At which biaxial strain in the (010) plane does the mean nearest-neighbour distance of Mg3Al2N4 (C2/c) reach 1.9631 Å, within 0.0006 Å? We answer this with calculations using PBEsol in VASP 6.6.1. Runs are available at -2.25, -1.5, -0.75 and 0 % and at no other settings.

A first calculation at −0.75 % yields 1.9715 Å. The result is too high, and stretching a crystal usually moves its atoms apart. Following that, we choose −2.25 % for the next run and obtain 1.9629 Å. That is within the tolerance, and no further runs are needed. If we interpolate between our runs, the setting that gives exactly 1.9631 Å is about −2.215 %.